Finding the right biaxial strain in the (001) plane for a target volume per atom in HfTaSe4 (C2/m)

My question here is simple: what biaxial strain in the (001) plane brings the volume per atom of HfTaSe4 (C2/m) to 21.79 Å³, give or take 0.05 Å³? To find out, I ran PBE+D3(BJ) calculations in VASP. I could only run the calculations at -3, -2, -1 and 0 %, so the answer has to come from those settings.

The first calculation, at 0 %, comes out at 22.40 Å³. So far the value was too high. It is well established that stretching a crystal usually gives it more volume, so the next setting to try was −1 %, and it gave 22.09 Å³. A straight line through the last two runs reaches the target at about −2.0 %. The nearest setting available is −2 %, and it gives 21.77 Å³. This falls within the tolerance, and I stopped there.

For completeness, here are all the runs described above, in the order I made them.

```
strain (%)	volume per atom (Å³)
0	22.40
-1	22.09
-2	21.77
```